Search over biaxial strain in the (0001) plane for Ag2PbAsI (P3m1). Target minimum optical phonon frequency: 32.5 cm⁻¹ within 0.7 cm⁻¹. Each run is a PBEsol calculation in VASP 6.6.1. The choice is limited to -1.5, -0.75, 0, +0.75 and +1.5 %. Runs at other settings are not possible.

Starting point: -1.5 %. Result: 35.3 cm⁻¹. Run one was at an extreme setting. The value was above the target. Only one direction is left to search. 0 % was tried next. Result: 29.6 cm⁻¹. By a straight line through the last two results, the target lies near -0.76 %. -0.75 % is the closest setting available. It yields 32.7 cm⁻¹. This is close enough. The search is complete after three runs.